Using UPET 0.3.1 at the PET-OMat-S level, I search 12 crystals that contain boron for a bulk modulus of 120.40 GPa, with a tolerance of 8.00 GPa, calculating one candidate at a time. From earlier calculations, I have the following values of formation energy for the candidates.

| candidate | formation energy (eV/atom) |
|---|---|
| CaZrNi6B (P4mm) | −0.308 |
| FeNiB8 (C2/m) | 0.048 |
| YAg3B (Pm-3m) | 0.106 |
| Mg3FeB8 (Cmmm) | −0.110 |
| Ga3B2P5 (R3m) | −0.186 |
| InBPN (R3m) | −0.194 |
| CrFeB8 (P2/m) | −0.236 |
| AlIn2B2Sb5 (C222_1) | 0.253 |
| InB2AsP2 (I-4m2) | 0.033 |
| Mg6Zn2BN (P4/mmm) | −0.042 |
| ZrNbB4 (Immm) | −0.861 |
| TaNbB2 (Cc) | −0.786 |

Since earlier results for crystals that contain boron mostly pair a higher formation energy with a lower bulk modulus, I use the formation energy to pick which candidate to try.

Ga3B2P5 is calculated first and gives 98.75 GPa. The result falls short of the target. I therefore choose CaZrNi6B, whose formation energy is lower at −0.308 eV/atom, and obtain 147.32 GPa. From a linear estimate based on the last two results, I expect the target near a formation energy of −0.240 eV/atom. The nearest remaining candidate is CrFeB8, at −0.236 eV/atom, which yields 256.83 GPa. The value for CrFeB8 runs against the expected trend, so I cannot rely on the formation energy alone. Since the value is too high, the next candidate should have a higher formation energy. I take InBPN (−0.194 eV/atom), which yields 122.00 GPa. This crystal is the one sought, as its value is close enough to 120.40 GPa to meet the tolerance.